# Effect of share of Cd replaced by Be on the Young's modulus of CdTe (zinc blende)

Sought here is the share of Cd replaced by Be at which CdTe (zinc blende) attains a Young's modulus of 36.11 GPa, within 3.00 GPa, as calculated with PBEsol in VASP. Runs are restricted to 0, 25, 75 and 100 %, and no intermediate settings can be computed.

With the first setting, 75 %, the value is 72.00 GPa. This is above the target, and one run does not show which way to go, so a second run is made at 100 %. It gives 99.66 GPa. The last two runs, joined by a straight line, point to about 43 %. Taking the nearest setting, 25 %, gives 47.22 GPa. A straight line through the last two runs reaches the target at about 9 %. The nearest available setting is 0 %, which gives 37.48 GPa. The target of 36.11 GPa is met within the tolerance, and no further runs are needed.